Which of 12 crystals of space group Amm2 has a formation energy of −2.1928 eV/atom, within 0.1000 eV/atom? We calculate the formation energy one candidate at a time with PBEsol in VASP.

Here are the candidates with their known mean atomic masses:

| candidate | mean atomic mass (u) |
|---|---|
| NbAlSn2O6 | 45.33 |
| ScBAs2 | 51.40 |
| La3Rh3Sn2Sb | 120.52 |
| NiCu2Ag3Sb2 | 94.11 |
| CrW2B2C | 75.55 |
| NiCu2Ag3Pb2 | 115.47 |
| Ba3SrTi2O8 | 51.67 |
| VNi2Pd3Ge3 | 78.39 |
| La2Ga4NiPd | 90.23 |
| NaNbO3 | 32.78 |
| Cr3Pt2Re3 | 138.10 |
| SbSe2F | 74.67 |

Among crystals of space group Amm2, a higher mean atomic mass has mostly gone with a higher formation energy in earlier results, and this guides which candidate we try. Candidate one: CrW2B2C. Result: −0.0708 eV/atom. The value is above the target. A lower mean atomic mass is therefore sought, and NaNbO3 (32.78 u) is calculated next, giving −2.5933 eV/atom. From the last two results, a linear estimate places the target at a mean atomic mass of about 39.57 u. Among the candidates left, NbAlSn2O6 with 45.33 u is nearest. It gives −2.2178 eV/atom. The result is close enough to −2.1928 eV/atom, so we have found the crystal we were after.